Search for a specified elastic constant C12 in crystals that contain barium

The aim is to find, among 11 crystals that contain barium, one whose elastic constant C12 equals 39 GPa within 4 GPa. Candidates are calculated one at a time with PBEsol, using Quantum ESPRESSO. For each candidate, the formation energy from earlier calculations is given below.

```
candidate          formation energy (eV/atom)
BaB6 (Pm-3m)                          -0.4294
Ba3GeSe4 (Pm-3m)                      -1.4542
BaSrNb2O6 (Fm-3m)                     -2.9562
Ba2AuClO2 (R-3m)                      -2.0952
BaNb2PbO6 (Fm-3m)                     -2.5232
Ba2ZrTiO6 (P4mm)                      -3.3114
Ba2MgWO6 (Fm-3m)                      -2.8357
BaLiTeF (P4/nmm)                      -2.3318
BaCa2S3 (P-3m1)                       -2.1551
Ba2TiMnO6 (Fm-3m)                     -2.7637
BaCdF4 (R-3m)                         -2.9613
```

For crystals that contain barium, earlier results indicate that the elastic constant C12 is mostly lower where the formation energy is higher. This trend guides the search.

For Ba2TiMnO6, the first candidate, the elastic constant C12 comes out as 117 GPa. This is above the target, so a crystal with a higher formation energy is next: Ba3GeSe4, with -1.4542 eV/atom. It gives 14 GPa. A straight line through the last two results puts the target at a formation energy of about -1.7720 eV/atom. Of the remaining candidates, Ba2AuClO2 comes nearest (-2.0952 eV/atom), and it gives 44 GPa. The results indicate that the wanted crystal should have a formation energy between -2.0952 eV/atom and -1.4542 eV/atom, in line with the rule used to select candidates. None of the candidates not yet computed lies in this range. The closest value obtained was 44 GPa, for Ba2AuClO2, with 39 GPa as the target. The search comprised three runs in total.